## Finding the biaxial strain in the (11-20) plane that sets the mean nearest-neighbour distance of Mg2Zn3Cd3O8 (P3m1)

At what biaxial strain in the (11-20) plane does the mean nearest-neighbour distance of Mg2Zn3Cd3O8 (P3m1) reach 2.0109 Å, to within 0.0010 Å? We answer this with calculations using PBEsol in VASP 6.6.1. Only the settings -1.2, 0, +1.2 and +2.4 % can be computed. Intermediate values are not available.

Starting at 0 %, the result is 2.0040 Å. Our value is too low at this stage. Since stretching a crystal usually moves its atoms apart, the next setting to try is +2.4 %, and it gives 2.0185 Å. From a linear estimate, about +1.1 % should hit the target. The closest available setting is +1.2 %, and its result is 2.0103 Å. This is within the tolerance, so the search stops here.